# Which of the crystals that contain nickel has the wanted longitudinal speed of sound

The question is which of 13 crystals that contain nickel has a longitudinal speed of sound of 4.054 km/s, within 0.100 km/s. The longitudinal speed of sound is calculated with SevenNet-0 in SevenNet 0.13.0, one candidate at a time.

The following table lists the candidates with the mean atomic mass of each, taken as known.

| candidate | mean atomic mass (u) |
|---|---|
| TaV2Co6Ni3 (R-3m) | 67.71 |
| TiNiSi (P-62m) | 44.88 |
| CoNiPt (P4/nmm) | 104.24 |
| NiRuSi4 (R-3m) | 45.35 |
| Ni2PdPt (I4/mmm) | 104.72 |
| MnFe2Ni (P3m1) | 56.33 |
| NiAs2 (Pa-3) | 69.51 |
| NiPtSi (half-Heusler) | 93.95 |
| CoNiPt2Si4 (Pm) | 77.52 |
| NiGeAs (half-Heusler) | 68.75 |
| Fe2NiPt (Pmmm) | 91.37 |
| HfNiSn (half-Heusler) | 118.63 |
| Ni3RuSi8 (Cmmm) | 41.82 |

Earlier results for crystals that contain nickel point to a tendency for the longitudinal speed of sound to be lower when the mean atomic mass is higher, and the search makes use of this. The search opens with TiNiSi, for which the result is 6.857 km/s. The value is too high, which points to a higher mean atomic mass. The next choice, Ni2PdPt at 104.72 u, yields 4.699 km/s. To bring the result down, a crystal with a higher mean atomic mass is needed, and HfNiSn, with a mean atomic mass of 118.63 u, gives 4.034 km/s. This meets the target of 4.054 km/s within the tolerance, so this crystal is the match, after three runs.